### Searching crystals of three elements for a crystal with the wanted estimated Vickers hardness

Which of 10 crystals of three elements has an estimated Vickers hardness of 7.02 GPa, to within 0.50 GPa? I answer it with AM05 in SIESTA 5.4.2, one candidate after another. The volume per atom of each candidate is known from earlier calculations and appears in the table below.

```
candidate	structure	volume per atom (Å³)
GaAlAs2	R3m	23.29
GaIn3P4	P-43m	24.44
GaBN2	P-4m2	8.43
GaB3P4	P-43m	13.72
AlB3P4	P-43m	13.88
Al2SbP	P-4m2	24.92
Ga2InSb3	Imm2	31.09
GaBP2	P-4m2	15.70
Ga2SbP	P-4m2	24.66
Al4AsP3	P-4m2	21.34
```

Earlier results for crystals of three elements show that those with a larger volume per atom mostly have a lower estimated Vickers hardness, and I use that to guide the choice. I start with GaAlAs2, which gives 6.33 GPa. The result falls short, so a crystal with a smaller volume per atom comes next. For Al4AsP3 (21.34 Å³) I get 6.73 GPa. This meets the target 7.02 GPa within the tolerance, and the search ends with this crystal.